**Target bulk modulus among crystals that contain tin**

Sought is a crystal among 10 crystals that contain tin whose bulk modulus is 65 GPa (within 5 GPa). Candidates are calculated one after the other with SevenNet-0, using SevenNet 0.13.0. The volume per atom of each candidate, known from earlier calculations, is listed in the table below.

| candidate | volume per atom (Å³) |
|---|---|
| TiSnSO2 (P4/mmm) | 14.972 |
| FeCu2Sn (Amm2) | 14.164 |
| CdSnO3 (R-3) | 13.598 |
| Si4GeSnC4 (R3m) | 13.389 |
| HfSnCO (R3m) | 17.714 |
| CaTa2SnO7 (Imma) | 13.669 |
| Li2MgSnSe3S (Pc) | 25.537 |
| Mg6ZnSn (P4/mmm) | 21.623 |
| Cs2Sn2BrCl5 (I4/mmm) | 36.663 |
| MgZnSn4O10 (Amm2) | 13.590 |

The candidates were chosen with the help of a trend seen in earlier results for crystals that contain tin: where the volume per atom is larger, the bulk modulus is mostly lower.

For Mg6ZnSn, the first candidate, a bulk modulus of 40 GPa is calculated. The result is below the target. HfSnCO, whose volume per atom is smaller (17.714 Å³), is calculated next, and 65 GPa is obtained. Since the result lies within the tolerance of the target, the search among the crystals is ended here, after two runs.